The question is at which biaxial strain in the (0001) plane the volume per atom of Ga3InSbN3 (P3m1) comes to 15.54 Å³, within 0.02 Å³. It was answered by calculations with GFN1-xTB using tblite. Only the values -1.5, -1, -0.5 and 0 % can be sampled in the calculations.

At 0 %, the first calculation yielded 15.58 Å³. The result up to this point was too high. This, together with the fact that stretching a crystal usually gives it more volume, led to -1 % being calculated next, and 15.36 Å³ was obtained. The results at -1 % and 0 % bracket the target. At -0.5 %, between them, 15.47 Å³ was obtained. The search was concluded without success. Neighbouring settings -0.5 % and 0 % give results on either side of 15.54 Å³, but outside the tolerance. A linear estimate puts the target at roughly -0.18 %, while the best available result is 15.58 Å³, for 0 %.

In the following table, each run is listed in the order of its execution.

| strain (%) | volume per atom (Å³) |
|---|---|
| 0 | 15.58 |
| -1 | 15.36 |
| -0.5 | 15.47 |